Goal: find which of 10 crystals that contain niobium has a formation energy of -1.992 eV/atom, within 0.090 eV/atom. We calculate the formation energy one candidate at a time with SevenNet-l3i5 in SevenNet 0.13.0. From earlier calculations we already know the mean nearest-neighbour distance for every candidate. Here they are:

```
candidate    structure  mean nearest-neighbour distance (Å)
NbMoAs2          P-6m2                                2.628
SrSc2NbO6          R32                                2.028
Nb3Si       Cu3Au type                                2.888
Nb4Ni3P8         P-4m2                                2.352
LiNbO3            Cmcm                                1.932
KNb2BiO6         I-42m                                2.171
Ta2NbCN2            Cm                                2.103
TaNb5Fe7           R3m                                2.576
TiTa2Nb2N5        C2/m                                2.137
Nb6AsP5           Imm2                                2.555
```

The choice is guided by earlier results for crystals that contain niobium, where a larger mean nearest-neighbour distance mostly came with a higher formation energy.

The first run is SrSc2NbO6, giving -2.898 eV/atom.

Too low, so we chose Nb4Ni3P8, with a larger mean nearest-neighbour distance of 2.352 Å. It gives -0.781 eV/atom.

From a straight line through the last two results, we'd want a mean nearest-neighbour distance near 2.167 Å. KNb2BiO6 comes nearest (2.171 Å) and gives -2.035 eV/atom.

Good enough. KNb2BiO6 comes out at -2.035 eV/atom, so we stop here after three runs.